Pressure as a control on the lattice parameter a of CdSe (wurtzite)

At which pressure does the lattice parameter a of CdSe (wurtzite) come to 4.2434 Å, within 0.0090 Å? We answer this with r2SCAN calculations in GPAW 26.7.0. Runs are available at 0, 2, 4, 6 and 8 GPa and at no other setting.

At 6 GPa, the first calculation yields 4.1972 Å. With the value too low, the study turns to the side that the physics favours, because pressure usually shortens the lattice parameters. It runs 2 GPa and obtains 4.2820 Å.

A straight line through the two latest points meets the target near 3.8 GPa. At 4 GPa, the closest available setting, we obtain 4.2371 Å. The result lies within the tolerance, which ends the search after three runs.

The table that follows summarizes the runs above, ordered as we make them.

| pressure (GPa) | a (Å) |
|---|---|
| 6 | 4.1972 |
| 2 | 4.2820 |
| 4 | 4.2371 |